The problem is to find the biaxial strain in the (0001) plane at which the density of BiSb3Te6 (R3m) reaches 6.931 g/cm³, within 0.005 g/cm³. Calculations with SevenNet-0+D3(BJ) in SevenNet are used to answer it. The admissible settings for a run are -1, -0.5, 0, +0.5 and +1 %. No other values can be treated.

Starting at 0 %, we obtain 6.978 g/cm³. We know from physics that stretching a crystal usually lowers its density. With the present value too high, the appropriate next setting is +0.5 %, and the calculation there gives 6.954 g/cm³. Drawing a straight line through the two most recent points, we expect the target at roughly +0.98 %. The closest setting we can use is +1 %. It gives 6.934 g/cm³. The result is within the tolerance, so the target of 6.931 g/cm³ is met and no further runs are needed.